This page tracks a search for the strain along [0001] under uniaxial stress that brings the density of Zr2Hf2C3N (R3m) to 9.58 g/cm³ within 0.01 g/cm³, with each run done in MACE at the MACE-MPA-0 level. The calculations can only be carried out at 0, +1, +2 and +3 %, so the answer has to come from among these settings.

A first run at 0 % comes out at 9.69 g/cm³. Our current value is too high. Physics points the way here: stretching a crystal usually lowers its density. Following that, we moved to +1 % and obtained 9.64 g/cm³. The linear estimate from the last two runs is about +2.2 %. The closest setting we can use is +2 %, which yields 9.58 g/cm³. This lies within the tolerance of the target, so the search ends here, after three runs.